Using PBEsol+D4 in the unnamed code, we go through 10 crystals of two elements one at a time, looking for a density of 7.48 g/cm³ within 0.20 g/cm³. For each candidate we already know the mean atomic mass, shown in the table below.

\begin{tabular}{lrr}
\hline
candidate & structure & mean atomic mass (u) \\
\hline
TlCl & CsCl type & 119.9 \\
HfO2 & rutile & 70.2 \\
CdF2 & fluorite & 50.1 \\
MgS & rock salt & 28.2 \\
CoO & rock salt & 37.5 \\
CdSe & zinc blende & 95.7 \\
WC & rock salt & 97.9 \\
MoP & WC type & 63.5 \\
LaTe & rock salt & 133.3 \\
MgO & rock salt & 20.2 \\
\hline
\end{tabular}

For crystals of two elements, earlier results suggest a simple rule: a higher mean atomic mass mostly means a higher density. We follow it here.

1. First up is HfO2, with a density of 9.40 g/cm³.
2. Above the target, so we choose CdF2, whose mean atomic mass of 50.1 u is lower, and obtain 6.47 g/cm³.
3. Drawing a straight line through the two latest results, we expect the target near a mean atomic mass of 57.0 u. We take MoP (63.5 u) and get 7.58 g/cm³.

Close enough to 7.48 g/cm³. This crystal is the one we were after.